We searched 10 crystals of space group Pmmm for one with a Young's modulus of 252.5 GPa, within 10.0 GPa, computing the Young's modulus of each candidate in turn with MACE-MPA-0 in MACE 0.3.16.

For each candidate the volume per atom is already known from earlier calculations:

```
candidate    volume per atom (Å³)
Ti3MoN4                     9.644
TiIr2RuO8                  11.026
ZrHfTiGeO8                 11.613
Ti2AlCu                    15.249
SnSiO4                     10.434
CaMgSnPBr3                 28.410
CsNaCd8As6                 27.798
Hf2GaPt                    18.204
Fe2CoNi3Pt2                12.577
Ti3NbSi2Ge2                15.812
```

Since crystals of space group Pmmm with a larger volume per atom have mostly shown a lower Young's modulus in earlier results, the candidates are chosen with this in mind.

The first candidate is Ti3MoN4, whose Young's modulus comes out as 320.8 GPa. This is too high, so we turned to a crystal with a larger volume per atom: Ti2AlCu, whose volume per atom is 15.249 Å³, gives 127.6 GPa. A linear estimate from the last two results points to a volume per atom of about 11.625 Å³. Among those left, ZrHfTiGeO8 (11.613 Å³) is closest, with a result of 252.6 GPa. With this the target of 252.5 GPa is met within the tolerance, and this crystal is the answer.